# Which of the crystals with the wurtzite structure had the wanted minimum direct gap

Among 8 crystals with the wurtzite structure, one was sought with a minimum direct gap of 5.639 eV, within 0.200 eV. The GLLB-SC calculations, run in GPAW 26.7.0, took one candidate at a time. The structures used here had first been relaxed with LDA.

The mean atomic mass was already known for every candidate, as the table below lists.

```
candidate	mean atomic mass (u)
SiC	20
SnC	65
BN	12
GaN	42
AlN	20
ZnO	41
AlP	29
GaAs	72
```

Among crystals with the wurtzite structure, a higher mean atomic mass had mostly gone together with a smaller minimum direct gap in earlier results. The search made use of this. The search began with BN, which gave 10.944 eV. Since the value was above the target, GaN was tried next, with a higher mean atomic mass of 42 u. The result was 3.445 eV. A straight line through the last two results put the target at a mean atomic mass of about 33 u. Of the remaining candidates, AlP came nearest, with 29 u, and it gave 3.962 eV. Too low, and the search moved to a lower mean atomic mass, choosing SiC (20 u), which gave 5.541 eV. The match was close enough to 5.639 eV, and the search among the crystals ended with this one.